Target: a volume per atom of 20.6 Å³ for Ti2Pb2P3Cl3 (P-6m2), within 0.1 Å³. Setting varied: pressure. Each run is calculated with r2SCAN in the unnamed code. Runs are available only at the following settings: 0, 0.5, 1 and 1.5 GPa.

A first calculation at 1.5 GPa gives 20.4 Å³. 0.5 GPa is chosen next because the value is too low and pressure lowers the volume per atom. The calculation returns 20.9 Å³. The last two runs define a straight line that meets the target at about 1.10 GPa. The nearest possible setting, 1 GPa, yields 20.6 Å³. That lies within the tolerance, which ends the search.